Which of 13 crystals that contain oxygen has a band gap of 2.705 eV, within 0.100 eV? The band gap is calculated with LDA+U in Quantum ESPRESSO, one candidate at a time.

The mean atomic mass of each candidate is already known and is listed below.

| candidate | mean atomic mass (u) |
|---|---|
| CaTiO3 (cubic perovskite) | 27.2 |
| BaCaZrTiO6 (F-43m) | 41.2 |
| CaTiO3 (Pnma) | 27.2 |
| ZnAl2O4 (spinel) | 26.2 |
| Mg5HgO6 (P-6m2) | 34.8 |
| HfTiO4 (I-4m2) | 48.4 |
| KLaTi2O6 (Amm2) | 37.0 |
| ZrHfTi6O16 (Pmmm) | 33.9 |
| Mg3ZnO4 (Pm-3m) | 25.3 |
| ZnGeO2 (Cmmm) | 42.5 |
| Mg5ZnO6 (P-6m2) | 23.6 |
| TiGeO4 (Cmmm) | 30.7 |
| MgZnO2 (R-3m) | 30.4 |

The choice of candidates follows a trend seen in earlier results for crystals that contain oxygen, where a higher mean atomic mass mostly goes with a smaller band gap. The search starts with Mg5HgO6, which gives 0.000 eV. Too low. Moving to a lower mean atomic mass, the next candidate is Mg3ZnO4 (25.3 u), with a result of 2.807 eV. Linear estimation from the last two results places the target near a mean atomic mass of 25.6 u. The closest remaining candidate is ZnAl2O4, at 26.2 u, which gives 4.395 eV. Against the rule of thumb, ZnAl2O4 moved the result away from the target. The mean atomic mass is therefore not the only factor, and the search goes on. With the result too high, the search turns to a higher mean atomic mass. ZrHfTi6O16, with 33.9 u, gives 2.234 eV. The linear estimate from the last two results is a mean atomic mass of about 32.2 u. TiGeO4, with 30.7 u, is the nearest remaining candidate. Its result is 1.489 eV. For TiGeO4, the result departed from the target, in contrast to the expected trend. This shows that the mean atomic mass alone does not decide the result. The search continues. With the result too low, the search turns to a lower mean atomic mass. CaTiO3 (Pnma), with 27.2 u, gives 2.674 eV. This lies inside the tolerance, which identifies this crystal as the one sought.